Finding a target band gap within crystals that contain tin

The search covers 13 crystals that contain tin. Goal: a band gap of 2.62 eV, within 0.10 eV. Each candidate is run separately with WC in Quantum ESPRESSO. These calculations used structures already relaxed with PBE. Known in advance, the mean atomic mass of each candidate is listed below:

| candidate | mean atomic mass (u) |
|---|---|
| ZrSnPb2O6 (P4/mmm) | 72 |
| SnO2 (P3_221) | 50 |
| SnSiO4 (P2) | 35 |
| LiCu3Sn2 (P-3m1) | 72 |
| Hf3SnS8 (P-4m2) | 76 |
| GeSnSe2 (Cm) | 87 |
| Cs2Sn2I3Br3 (Pmmm) | 112 |
| Ge5SnN8 (F-43m) | 42 |
| CdSnSbN (P3m1) | 92 |
| SiGeSn2O8 (Cmm2) | 39 |
| HfSi2SnO8 (C2) | 40 |
| Ba2TiSnO6 (P4/mmm) | 54 |
| InNiAu2Sn (P3m1) | 137 |

Among crystals that contain tin, those with a higher mean atomic mass mostly have a smaller band gap, according to earlier results. The choice follows that.

1. Starting with LiCu3Sn2 gives 0.00 eV.
2. The last result is below the target, so the search moves to a lower mean atomic mass. SnSiO4, with 35 u, gives 2.60 eV.

This is the crystal that was looked for.